The volume per atom of Ga3InN4 (P3m1) should come to 12.665 Å³, within 0.010 Å³. I search over the strain along [0001] under uniaxial stress, with PET-OMat-S in UPET. I have no settings other than -3, -2, -1 and 0 % to work with.

At -1 % the result is 12.735 Å³. So far the result is too high. I know that stretching a crystal usually gives it more volume. That points to -3 %, and there I got 12.601 Å³.

A straight line through the last two runs reaches the target at about -2.0 %. The nearest setting available is -2 %, which gives 12.667 Å³. This result is within the tolerance, so no further runs are needed.